At what strain along [0001] under uniaxial stress does the density of ZnS (P6_3mc) equal 4.065 g/cm³ to within 0.005 g/cm³? This is determined by PBE calculations in the unnamed code. Runs can be performed at -2.4, -1.2, 0, +1.2 and +2.4 %, and at no other setting.

The search begins at 0 %, where the value obtained is 4.011 g/cm³. It is known that stretching a crystal usually lowers its density. With the present value too low, the next run uses -2.4 % and gives 4.063 g/cm³. The value at -2.4 %, 4.063 g/cm³, satisfies the target of 4.065 g/cm³.